This entry records the search for a crystal, among 10 single layers, with an electron affinity of 5.024 eV, within 0.100 eV. The electron affinity is calculated with rSCAN in VASP, one candidate at a time. Relaxation of the crystal structures had been carried out beforehand with PBE. For each candidate, the band gap is available from earlier work and appears in the table below.

```
candidate,band gap (eV)
SnPbO2,2.828
Bi2S3,1.674
PbO,2.876
Sn2Pb2SO3,2.188
H3OF,7.951
PtTe2,0.899
InI,2.421
H3ClO,6.602
CrPS4,1.335
CrPSe4,0.604
```

In earlier results for single layers, those with a larger band gap have, for the most part, a smaller electron affinity. The selection of candidates takes this into account.

Calculated first, PbO gives an electron affinity of 1.927 eV. Too low. The search turns to CrPSe4, whose band gap of 0.604 eV is smaller, and finds 5.082 eV. The deviation from the target is within the tolerance, which identifies this crystal as the one sought.